Pressure required for a target mean nearest-neighbour distance in SrCuPbO3 (Imm2)

Calculations with PBEsol in VASP 6.6.1 determine the pressure at which the mean nearest-neighbour distance of SrCuPbO3 (Imm2) comes to 2.1312 Å, within 0.0020 Å. The available settings are limited to 0, 2.5, 5 and 10 GPa.

The first run, at 10 GPa, gives 2.0892 Å. It is known that pressure usually brings the atoms closer together. The value so far being too low, 2.5 GPa was chosen next and gave 2.1179 Å. A straight line through the last two runs reaches the target at about -1.0 GPa. The nearest available setting, 0 GPa, gives 2.1298 Å. This lies within the tolerance of the target, so the search ends.